## Strain along [100] under uniaxial stress and the volume per atom of Ti2TaNbW4 (P2/m)

This search looked for the strain along [100] under uniaxial stress that brought the volume per atom of Ti2TaNbW4 (P2/m) to 16.149 Å³, within 0.005 Å³, using PBEsol calculations in the unnamed plane-wave code. No runs were possible at settings other than -0.75, 0, +0.75 and +1.5 %.

The search began at 0 %, which gave 16.079 Å³.

The last value was too low. The next setting, +1.5 %, was taken from the side indicated by the fact that stretching a crystal usually gives it more volume, and the run gave 16.146 Å³.

Since this lay within the tolerance, the search was complete.